### Selection of a crystal with a given bulk modulus from crystals that contain silver

A bulk modulus of 86.57 GPa, within 2.00 GPa, is looked for among 9 crystals that contain silver. Candidates are calculated singly with PET-MAD-S 1.6 in UPET.

The formation energy of each candidate, known from earlier calculations, is listed in the table below.

```
candidate               formation energy (eV/atom)
Mg3ScAg4 (Im-3m)                             -0.20
NaSc2AgTe2Se2 (P4/mmm)                       -1.19
Ag3Au2Pd3 (P4mm)                             -0.07
Ag2SnTe2Se (Cmc2_1)                          -0.19
CuAg3Br4 (P-43m)                             -0.49
ZnAg3 (Imm2)                                 -0.02
Ag2AuSb (P-3m1)                               0.16
Rb2AgBiCl6 (P4/mmm)                          -1.49
CuAg2AsSe4 (Ama2)                            -0.07
```

Among crystals that contain silver, a higher formation energy has mostly been found together with a higher bulk modulus in earlier results. The choice of the next candidate was guided by this.

The search is started with Ag2SnTe2Se. Its bulk modulus is found to be 41.67 GPa.

Too low a value is found, so the search moves to a higher formation energy. For Ag2AuSb, with 0.16 eV/atom, 84.75 GPa is obtained.

The search is complete at this point. The crystal sought is this one, found after two runs.